Which of 10 crystals of space group P3m1 that contain sulfur reaches a mean nearest-neighbour distance of 2.639 Å, within 0.020 Å? We compute candidates one by one using PBEsol in VASP.

For guidance we list the known mean atomic mass of each candidate:

| candidate | mean atomic mass (u) |
|---|---|
| Pb6TeS5 | 128 |
| Cd8Te5S3 | 102 |
| Cd3HgSe2S2 | 95 |
| Cd3Te2S | 104 |
| ZnCd5Se4S2 | 84 |
| ZnCoSO | 43 |
| Zn3HgSeS3 | 71 |
| Mg3ZnSe2S2 | 45 |
| Zn4TeSeS2 | 67 |
| InBiS | 119 |

Earlier results for crystals of space group P3m1 that contain sulfur show that those with a higher mean atomic mass mostly have a larger mean nearest-neighbour distance. This guides the choice of candidates.

First candidate: Pb6TeS5. Its mean nearest-neighbour distance comes out at 2.903 Å. Above target, so a lower mean atomic mass is next: Cd3HgSe2S2 (95 u) gives 2.571 Å. We fit a straight line to the last two results and find a mean atomic mass of about 102 u. Among the rest, Cd8Te5S3 (102 u) is nearest. It gives 2.650 Å. This crystal is the one the search looks for, so it stops here.